### Y2PCl3 (P4/mmm): reaching a target density by varying the biaxial strain in the (100) plane

We want to find the biaxial strain in the (100) plane at which the density of Y2PCl3 (P4/mmm) reaches 3.30 g/cm³, within 0.01 g/cm³. To answer this, we run PET-MAD-S 1.6 calculations in UPET 0.3.1. The settings open to us are limited to -4.5, -3, -1.5 and 0 %, so only these can be considered.

We begin at 0 %, which gives 3.21 g/cm³.

We know that stretching a crystal usually lowers its density. With the current value too low, this points to -1.5 % as the next setting, and the run there gives 3.30 g/cm³.

Since this falls within the tolerance, the search ends after two runs.